In this part we want to find which of 11 crystals that contain tin has a maximum zone-centre phonon frequency without LO shift of 126.4 cm⁻¹, within 20.0 cm⁻¹. The maximum zone-centre phonon frequency without LO shift is calculated for one candidate at a time with r2SCAN in the unnamed code. The known mean atomic mass values of the candidates are these:

```json
[
  {"candidate": "InSn", "structure": "NiAs type", "mean atomic mass (u)": 116.76},
  {"candidate": "Li2SnF6", "structure": "P321", "mean atomic mass (u)": 27.40},
  {"candidate": "NiSn", "structure": "NiAs type", "mean atomic mass (u)": 88.70},
  {"candidate": "SnO2", "structure": "rutile", "mean atomic mass (u)": 50.24},
  {"candidate": "GeSn", "structure": "P-6m2", "mean atomic mass (u)": 95.67},
  {"candidate": "ZnSnAs2", "structure": "I-42d", "mean atomic mass (u)": 83.48},
  {"candidate": "Cd2SiSnP4", "structure": "I-4", "mean atomic mass (u)": 61.94},
  {"candidate": "AuSn", "structure": "NiAs type", "mean atomic mass (u)": 157.84},
  {"candidate": "ZnSnN2", "structure": "I-42d", "mean atomic mass (u)": 53.03},
  {"candidate": "Cu2ZnSnS4", "structure": "I-42m", "mean atomic mass (u)": 54.93},
  {"candidate": "CuAuPd4Sn2", "structure": "Pmmm", "mean atomic mass (u)": 115.45}
]
```

To pick candidates, we used a trend from earlier results for crystals that contain tin. There, a higher mean atomic mass mostly comes with a lower maximum zone-centre phonon frequency without LO shift. The first candidate is Cu2ZnSnS4, and its maximum zone-centre phonon frequency without LO shift comes out as 349.2 cm⁻¹. Since this is too high, the next candidate should have a higher mean atomic mass. We chose GeSn (95.67 u) and got 261.6 cm⁻¹. The value is above the target, so we picked InSn, which has a higher mean atomic mass (116.76 u). Its result is 122.5 cm⁻¹. So this is the crystal we were looking for.